The question is which of 16 crystals that contain sulfur has a minimum direct gap of 3.863 eV, within 0.100 eV. The minimum direct gap is calculated with mBJ in VASP 6.6.1, one candidate at a time. Structural relaxation had been carried out separately, with PBEsol.

For all candidates, the mean atomic mass is known in advance:

```
candidate	mean atomic mass (u)
ZnS (zinc blende)	48.72
Zn3SeS2 (I-4m2)	56.54
Sr2SnS4 (Ama2)	60.31
Pt4Se3S5 (Cm)	98.13
Zn4CdS5 (I-4m2)	53.42
InAg3S2 (Ibam)	83.76
Zn5CdSe3S3 (Cm)	64.37
MgPb3Se2S2 (Cm)	108.50
CsInP2S6 (Imm2)	50.20
Ca2MgSO6 (Fm-3m)	23.25
Sr2MgSO6 (Fm-3m)	32.76
Cu2ZnSnS4 (I-4)	54.93
CdPb3Se3S (R3m)	125.37
ZrHfTi2S8 (Pm)	51.83
Au2S3 (Fdd2)	98.02
Cd6SeS5 (P3m1)	76.14
```

In crystals that contain sulfur, as earlier results show, the minimum direct gap mostly falls as the mean atomic mass rises, being smaller where the mean atomic mass is higher, and the choice follows this. Starting with ZrHfTi2S8, the result is 1.184 eV. The result is too low, which points to a lower mean atomic mass. The next candidate is therefore Ca2MgSO6, with a mean atomic mass of 23.25 u, and it gives 4.575 eV. Drawn through the last two results, a straight line meets the target at a mean atomic mass of about 29.25 u. Nearest among those left is Sr2MgSO6, at 32.76 u. It yields 3.954 eV. With this value inside the tolerance, the search is complete after three runs.